## Search over biaxial strain in the (0001) plane for a chosen mean nearest-neighbour distance in GaIn3Se3S (P3m1)

Runs with PET-OMat-S+D3(BJ) in UPET 0.3.1 are used to locate the biaxial strain in the (0001) plane at which the mean nearest-neighbour distance of GaIn3Se3S (P3m1) equals 2.581 Å, within 0.001 Å. Settings that can be run are limited to -2.4, -1.6, -0.8 and 0 %.

First run at −2.4 %: 2.566 Å.
Current value: too low. Since stretching a crystal usually moves its atoms apart, the next setting is −0.8 %. Result: 2.581 Å.
The target was 2.581 Å, and this result is within tolerance. Done.